Which of 12 crystals of space group Cc has a formation energy of −0.44 eV/atom, within 0.06 eV/atom? The formation energy is calculated for one candidate at a time with PBEsol in GPAW. Known values of mean atomic mass for the candidates are listed in the following table.

| candidate | mean atomic mass (u) |
|---|---|
| GaCdCuS3 | 56.98 |
| Li3TaTe2Se2 | 76.86 |
| Sr2SeSO2 | 53.04 |
| Zr2N2O | 45.29 |
| Zn3CdHgTe5 | 114.71 |
| LiAsSe2 | 59.95 |
| GaInS3 | 56.14 |
| TiGeN2O | 32.90 |
| Cd4SnS6 | 69.16 |
| Cd2PbS3 | 88.03 |
| CuGe2As3 | 72.26 |
| InCdAgSe3 | 95.34 |

For crystals of space group Cc, previous results indicate that the formation energy is mostly higher where the mean atomic mass is higher. The choice of candidates is guided accordingly.

The first candidate is Cd4SnS6, with a formation energy of −0.52 eV/atom. The result is too low, so a crystal with a higher mean atomic mass is taken next: Li3TaTe2Se2, with a mean atomic mass of 76.86 u. It gives −0.78 eV/atom. The value for Li3TaTe2Se2 runs counter to the rule of thumb, moving away from the target. Mean atomic mass is therefore not the sole guide, and further candidates are considered. Being too low, the last result points to a higher mean atomic mass. Cd2PbS3, with 88.03 u, is calculated next and gives −0.51 eV/atom. Drawing a straight line through the last two points gives a mean atomic mass of approximately 90.93 u. Among the candidates not yet calculated, InCdAgSe3 (95.34 u) is nearest, and it gives −0.42 eV/atom. This crystal therefore meets the requirement, and the search concludes after four runs.